Among 14 crystals of space group C2/m, we look for one whose Debye temperature lies within 20 K of 228 K. The calculations use UPET at the PET-MAD-S 1.6 level, one candidate at a time. Values of volume per atom from earlier calculations are available for all candidates:

<table>
<tr><th>candidate</th><th>volume per atom (Å³)</th></tr>
<tr><td>Ge3SnSe4</td><td>23.79</td></tr>
<tr><td>HfNb3N4</td><td>11.17</td></tr>
<tr><td>Zr8SiCN6</td><td>13.09</td></tr>
<tr><td>Zn3Sb2S2Cl8</td><td>24.24</td></tr>
<tr><td>Hg2Sn2Te3Se</td><td>29.22</td></tr>
<tr><td>ZrTi2VC4</td><td>10.66</td></tr>
<tr><td>WMo2N3</td><td>9.98</td></tr>
<tr><td>Ta3Nb2C5</td><td>11.18</td></tr>
<tr><td>Cs2SiS4</td><td>32.16</td></tr>
<tr><td>Y2Sc3N5</td><td>12.69</td></tr>
<tr><td>Zr5C2N3</td><td>12.52</td></tr>
<tr><td>Zr5TiN6</td><td>11.78</td></tr>
<tr><td>Nb2Mo3</td><td>16.61</td></tr>
<tr><td>Zr4Nb3N7</td><td>11.64</td></tr>
</table>

In earlier results for crystals of space group C2/m, crystals whose volume per atom is larger mostly have a Debye temperature that is lower. This trend steers the search.

First, HfNb3N4 is calculated, giving 653 K.

Since the value is too high, Ge3SnSe4 is tried next because of its larger volume per atom of 23.79 Å³. Its result is 274 K.

Linear estimate for the volume per atom at the target: about 25.32 Å³. Nearest remaining candidate: Zn3Sb2S2Cl8, at 24.24 Å³, giving 224 K.

This is the crystal the search was looking for, so it ends here.